This section determines the biaxial strain in the (0001) plane at which MoP (NiAs type) has a mean nearest-neighbour distance of 2.4225 Å, within 0.0010 Å, using LDA in GPAW 26.7.0. Only the following settings are available for the runs: -2, -1, 0, +1 and +2 %.

The search begins at 0 %, which gives 2.4286 Å.

It is known that stretching a crystal usually moves its atoms apart. As the current value is too high, the next setting is -1 %, and it gives 2.4225 Å.

That is close enough to 2.4225 Å, so the search stops after two runs.